A density of states near the Fermi level of 0.41 states/eV per atom, within 0.01 states/eV per atom, is wanted from one of 9 crystals of space group P3m1 that contain carbon. Calculations with optB88-vdW in CP2K test the candidates one after another. The geometries come from an earlier relaxation with r2SCAN. The mean atomic mass is already known for each candidate.

| candidate | mean atomic mass (u) |
|---|---|
| Zr2Hf2CN3 | 74 |
| HfTaMoC3 | 82 |
| Nb2Mo2CN3 | 54 |
| Nb2V2CN3 | 43 |
| Ta2Nb2CN3 | 75 |
| V3Al2WC2 | 52 |
| V3WSi2C2 | 52 |
| Nb2W2CN3 | 76 |
| V3Ga2WC2 | 63 |

In crystals of space group P3m1 that contain carbon, a higher mean atomic mass tends to come with a lower density of states near the Fermi level. Earlier results show this, and it steers the next pick. Starting with V3Ga2WC2, we obtain 0.59 states/eV per atom. This lies above the target. We move to a higher mean atomic mass and pick HfTaMoC3 (82 u). It gives 0.41 states/eV per atom. This crystal fits. No further candidate is needed.